**Finding the pressure that gives LiSn2BiO6 (R3) a chosen volume per atom**

Here we search for one setting. What pressure brings the volume per atom of LiSn2BiO6 (R3) to 11.93 Å³? We accept any result within 0.03 Å³. The runs use VASP 6.6.1 with PBEsol. We can only run the calculation at a fixed set of settings. These are 0, 2, 4, 6 and 8 GPa.

We start at 8 GPa. The result is 11.87 Å³.

So far the value is too low. Since pressure lowers the volume per atom, the search moves to 6 GPa. That run gives 12.03 Å³.

Here we must stop. The results for 6 GPa and 8 GPa bracket the target of 11.93 Å³. Yet both miss the tolerance, and there is no setting between them. We report 8 GPa as the closest, with 11.87 Å³. Linear interpolation puts the target near 7.2 GPa.